Exercise: which of 13 crystals that contain aluminium has a volume per atom of 14.51 Å³, within 0.70 Å³? The volume per atom is calculated one candidate at a time with r2SCAN in VASP.

The candidates and their known mean atomic masses:

```
candidate   structure  mean atomic mass (u)
AlIn3N4            Cm                  53.4
Al5GaSb6           Cm                  77.9
ScAl2GaN4          Cm                  28.1
AlGaIn2Se4       I222                  80.3
Al2NiMo       Heusler                  52.2
Al2Cu9Ru        P-3m1                  60.6
Al7Ga           Fm-3m                  32.3
TiTaNbAl9          Cm                  47.0
Al3AsPN          Imm2                  33.5
Al2SnC2         P-3m1                  39.3
Sc3Al2GaN6       Pmm2                  28.5
Al2CuO4          Imma                  25.9
AlIn5As6         Pmm2                  87.6
```

Among crystals that contain aluminium, a higher mean atomic mass mostly goes with a larger volume per atom, according to earlier results. The search uses this rule. A first calculation, for Al2CuO4, yields a volume per atom of 9.39 Å³. The result is below target, so a higher mean atomic mass is called for. Al2SnC2 has 39.3 u and comes out at 13.84 Å³. The condition is satisfied, and the search is complete after two runs.